The task is to find the pressure that gives ZrNbSi2 (Pmmm) a minimum optical phonon frequency of 48 cm⁻¹ within 2 cm⁻¹. Each run is a PBE calculation in CP2K 2026.2. Runs are restricted to the following settings: 2.5, 5, 7.5 and 10 GPa.

The first run is at 7.5 GPa and gives 59 cm⁻¹. Too high, and one result says nothing about the direction. The next run, at 2.5 GPa, gives 37 cm⁻¹. Drawing a straight line through the last two results gives roughly 5.0 GPa. The next run is at 5 GPa, the nearest available setting, and gives 49 cm⁻¹. That meets the target within the tolerance, and the search ends there.